Which of the crystals that contain silver reaches the wanted minimum optical phonon frequency?

The goal is a minimum optical phonon frequency of 83 cm⁻¹, within 2 cm⁻¹, among 8 crystals that contain silver. We calculate candidates one by one with PET-OMat-S in UPET.

The table below lists the bulk modulus of each candidate from earlier calculations.

| candidate | bulk modulus (GPa) |
|---|---|
| TiAlCoAg (Pmmm) | 133 |
| NiAg3 (P-6m2) | 106 |
| NiAg2Sn (P3m1) | 80 |
| SrNiAgAs2 (I-4m2) | 69 |
| CdCuAgSnSe4 (I-4) | 49 |
| Hf2FeAgO6 (R3) | 157 |
| AlCo5Ag6 (P3m1) | 115 |
| NiCu4AgBi2 (Pm) | 91 |

Earlier results for crystals that contain silver suggest a rule of thumb. If the bulk modulus is higher, the minimum optical phonon frequency is mostly higher as well, and this steers the search.

1. Our first calculation, for NiAg2Sn, yields 47 cm⁻¹.
2. The value falls short, and TiAlCoAg (bulk modulus 133 GPa, which is higher) comes next, giving 82 cm⁻¹.

This is the crystal we look for, and no further candidates are needed.